The question is which of 12 crystals that contain strontium reaches a formation energy of -1.841 eV/atom, within 0.100 eV/atom. Candidates are calculated one after another using PBEsol in Quantum ESPRESSO. Each candidate and its volume per atom, computed earlier:

```json
[
  {"candidate": "BaSrHf2O6 (Cmmm)", "volume per atom (Å³)": 14.056},
  {"candidate": "SrCa2AsBr3 (P4/mmm)", "volume per atom (Å³)": 30.497},
  {"candidate": "SrSb2O6 (P-31m)", "volume per atom (Å³)": 14.581},
  {"candidate": "Sr2FeCuO6 (Fm-3m)", "volume per atom (Å³)": 11.030},
  {"candidate": "SrCa6Si (P4/mmm)", "volume per atom (Å³)": 34.664},
  {"candidate": "Sr2VFeO6 (P4/mmm)", "volume per atom (Å³)": 11.038},
  {"candidate": "SrLaGaO4 (I4mm)", "volume per atom (Å³)": 13.148},
  {"candidate": "SrPbO3 (cubic perovskite)", "volume per atom (Å³)": 15.080},
  {"candidate": "NaSrNbBiO6 (F-43m)", "volume per atom (Å³)": 14.257},
  {"candidate": "SrAg2As2 (P4/nmm)", "volume per atom (Å³)": 21.540},
  {"candidate": "SrZr2PbO6 (Cmmm)", "volume per atom (Å³)": 13.826},
  {"candidate": "Sr2MgWO6 (P4/mbm)", "volume per atom (Å³)": 12.526}
]
```

Guide for the choice: in earlier results for crystals that contain strontium, volume per atom and formation energy mostly rise together, a larger volume per atom with a higher formation energy. Starting with BaSrHf2O6: -3.467 eV/atom. Since the value is too low, SrCa2AsBr3 is tried next for its larger volume per atom of 30.497 Å³. It gives -1.899 eV/atom. That matches the target of -1.841 eV/atom within the tolerance. Search done after two runs.